# Setting the strain normal to the plane of Ni3Ag3Sn2 (Pmm2) through the biaxial strain in the (010) plane

Target: a strain normal to the plane of 1.618 % for Ni3Ag3Sn2 (Pmm2), within 0.200 %. The setting varied is biaxial strain in the (010) plane, and each run is carried out with SevenNet-0 in SevenNet. No intermediate settings are available, as runs are limited to -1, -0.5, +0.5 and +1 %.

The first run, at −0.5 %, gives 0.808 %.

At this point the result is too low. It is known that a crystal that is stretched in a plane usually gets thinner across it, so the search moves to −1 %, obtaining 1.635 %. As this falls within the tolerance, the search is complete after two runs.